Calculations with AM05 in ABINIT are used to determine the biaxial strain in the (001) plane at which TiFe2Sn (Heusler) reaches a Fermi velocity of 1.549 ×10⁵ m/s, allowing a deviation of 0.006 ×10⁵ m/s. Before these calculations were carried out, the crystal structures had been relaxed with a different method, r2SCAN. Calculations are available only at -2.4, -1.6, -0.8 and 0 %, so the answer can be given only in terms of these settings.

The first setting tried is -2.4 %, which gives 1.674 ×10⁵ m/s. With the first run at one end of the range producing a value that was too high, only settings lying on one side were left to examine. Of these, -0.8 % came next, and the result was 1.563 ×10⁵ m/s. The change went the right way without going far enough, so a run further along, at 0 %, follows. It gives 1.549 ×10⁵ m/s. This meets the target: at 0 % the value is 1.549 ×10⁵ m/s, reached after three runs in total.